The task is to find the biaxial strain in the (010) plane at which Si2GeN4 (Cc) has a band gap of 4.560 eV, to within 0.010 eV. The band gap is calculated with HSE06@PBE in GPAW 26.7.0. The crystal structures were relaxed beforehand with PBE. Keep in mind that the crystal can be computed at -1, -0.5, 0, +0.5 and +1 % only.

We start at +1 %. The result is 4.418 eV. Next comes +0.5 %, which gives 4.522 eV. It is chosen because the first run, made at the extreme setting, gave a value that was too low, so only settings on the opposite side are left to try. Since the last step helped but fell short, the next run goes further, to 0 %, and gives 4.593 eV. The settings 0 % and +0.5 % are neighbours, and the target of 4.560 eV lies between their results, but neither result is within the tolerance. The closer of the two is 0 %, with 4.593 eV. A straight line between the two results reaches the target at about +0.23 %.